### Searching crystals that contain selenium for a given band gap

Which of these 11 crystals that contain selenium has a band gap of 2.0 eV, within 0.1 eV? We'll check them one by one, using PBEsol in Quantum ESPRESSO 7.5. The structures weren't relaxed with the same method. That was done beforehand with LDA.

The table lists the mean atomic mass for each candidate. We have those numbers already.

| candidate | mean atomic mass (u) |
|---|---|
| Hg2SnTeSe2 (I4/mmm) | 134.24 |
| HgPbSeS (P3m1) | 129.71 |
| Sc2ZnSe2S2 (Cmm2) | 53.91 |
| Hg6Te3SeS2 (Cm) | 144.12 |
| Mg5SeS4 (I4/mmm) | 32.87 |
| ZnAl2Se2S2 (Cmm2) | 48.77 |
| AgSe (Cccm) | 93.42 |
| Cs2CdSe2O6 (R-3m) | 57.47 |
| GaCuSe2 (I4_1/amd) | 72.80 |
| Mg3ZnSe4 (P3m1) | 56.77 |
| Sn3Pb4Se7 (R3m) | 124.12 |

Here is a useful trend. Among crystals that contain selenium, when the mean atomic mass is higher, the band gap is mostly smaller. Earlier results show this. We follow it.

We start with Sn3Pb4Se7. Its band gap comes out at 0.0 eV. That's below the target. We go for a lower mean atomic mass: GaCuSe2, with 72.80 u. Result: 0.0 eV. Below target. Next is Mg5SeS4, whose mean atomic mass is lower, at 32.87 u. We get 2.5 eV. Put a straight line through the last two results. It puts the target at a mean atomic mass of about 40.86 u. Of those left, ZnAl2Se2S2 comes closest, at 48.77 u. It gives 2.1 eV. So this is the crystal we were looking for.